Matching a required ionisation energy within films with (010) faces

Which of 8 films with (010) faces has an ionisation energy of 4.53 eV, within 0.10 eV? The ionisation energy is calculated with PBE in GPAW, one candidate at a time. The structures used here were relaxed with r2SCAN in advance. Values of the band gap, taken from earlier calculations, are listed for all candidates.

```
candidate       crystal structure             film  band gap (eV)
CaCl2(010)                   Pnnm            6.5 Å          5.259
AlGaIn2P4(010)                 Cm            6.1 Å          0.681
InAlN2(010)                Pna2_1           10.0 Å          1.265
In3SbP2(010)                 Imm2           19.3 Å          0.330
Au2O3(010)                   Fdd2            6.4 Å          0.194
ZrGeO4(010)                  Cmmm           13.4 Å          1.287
Ga3Sb2P(010)                 Imm2           12.5 Å          0.337
SiGe3(010)                   Imm2  6.5 Å, H-capped          0.886
```

Earlier results for films with (010) faces show that a larger band gap mostly goes with a higher ionisation energy. This guides the choice of candidates. Starting with InAlN2(010) gives an ionisation energy of 5.45 eV. The value lies above the target, so In3SbP2(010) is chosen for its smaller band gap, 0.330 eV. It yields 4.58 eV. That is close enough to the target, and this crystal is the one looked for.